The target is an in-plane stress of 3.7 GPa for BaZr2PbO6 (P4/mmm), with a tolerance of 0.4 GPa. The setting varied is the biaxial strain in the (001) plane. Each run uses LDA in SIESTA 5.4.2. Only the settings -1, -0.5, +0.5 and +1 % were available for the runs.

Run one is at +0.5 %, with a result of 1.9 GPa. The result so far is too low. It is known that more stretching needs more tensile stress. The next run therefore uses +1 %. It gives 3.7 GPa. The tolerance is met, and the search stops after two runs.